We ask which of 11 films with (10-10) faces has an electron affinity of 4.51 eV, within 0.09 eV, and calculate the electron affinity one candidate at a time with LDA in VASP. A relaxation with PBEsol precedes these calculations and fixes the structures. The following table collects the band gap of the candidates, taken from earlier calculations.

| candidate | crystal structure | film | band gap (eV) |
|---|---|---|---|
| Sn3Te2Se(10-10) | P-3m1 | 7.6 Å | 0.38 |
| Sc2Al3GaN6(10-10) | – | 9 Å, Sc at the surface | 2.09 |
| MgZnO2(10-10) | R-3m | 5.2 Å | 0.64 |
| CaLiP(10-10) | P-62m | 6.0 Å | 0.70 |
| Ge(10-10) | P6_3/mmc | 10.4 Å, H-capped | 0.61 |
| CdO(10-10) | wurtzite | 15.7 Å | 0.15 |
| CdSe(10-10) | wurtzite | 14.9 Å | 0.92 |
| ScAuO2(10-10) | P6_3/mmc | 13.9 Å | 1.87 |
| BP(10-10) | wurtzite | 11.0 Å | 0.47 |
| GaN(10-10) | wurtzite | 13.8 Å | 1.65 |
| HgSe(10-10) | P3_121 | 9.8 Å | 0.93 |

The search draws on earlier results for films with (10-10) faces, in which the electron affinity is mostly smaller where the band gap is larger.

The search starts with CdSe(10-10) and yields 4.95 eV.

Since the value lies above the target, we choose a larger band gap and calculate HgSe(10-10) (0.93 eV), which gives 4.89 eV.

Too high. The next candidate, GaN(10-10), has a larger band gap (1.65 eV) and yields 4.41 eV.

The screening stops at this point. For the target of 4.51 eV, the results so far and the guiding rule call for a band gap between 0.93 eV and 1.65 eV. None of the candidates still untried lies in that interval. Of the crystals computed, GaN(10-10) comes closest, with 4.41 eV.